At what shear strain between [001] and [100] does the minimum optical phonon frequency of GeO2 (rutile) reach 211.2 cm⁻¹, within 0.8 cm⁻¹? We answer this with rigid-ion Morse calculations in LAMMPS. The settings open to us are limited to 0, +1.8, +3.6 and +5.4 %.

At 0 % the result is 217.8 cm⁻¹. Starting from an extreme setting gave a value above the target. That leaves only the settings on one side, and +1.8 % comes next, at 216.1 cm⁻¹. A straight line through the last two runs reaches the target at about +7.0 %. The nearest available setting is +5.4 %, which gives 202.8 cm⁻¹. From the last two runs, a linear estimate gives roughly +3.1 %. The run at +3.6 %, the closest available, yields 210.9 cm⁻¹. That is within the tolerance of the target, so the search stops here.

All runs are collected in the following table, in the order in which they were performed.

| strain (%) | min. optical phonon at Γ (cm⁻¹) |
|---|---|
| 0 | 217.8 |
| 1.8 | 216.1 |
| 5.4 | 202.8 |
| 3.6 | 210.9 |